At which strain along [111] under uniaxial stress does the transverse strain of Si3SnC4 (P-43m) reach -0.19 %, within 0.02 %? This is determined here through r2SCAN calculations in the unnamed plane-wave code. Only the settings -1.6, -0.8, +0.8 and +1.6 % are accessible to the calculations.

The search begins at -1.6 %, which gives 0.21 %.

At this stage the result is too high. It is known that a crystal that is stretched in one direction usually shrinks across it. The search therefore moves to +0.8 %, where the value is -0.09 %.

On a linear estimate from the last two runs, about +1.60 % is required. The run at +1.6 %, closest to this, gives -0.18 %.

The value is sufficiently close to the target of -0.19 %, and the search is complete after three runs.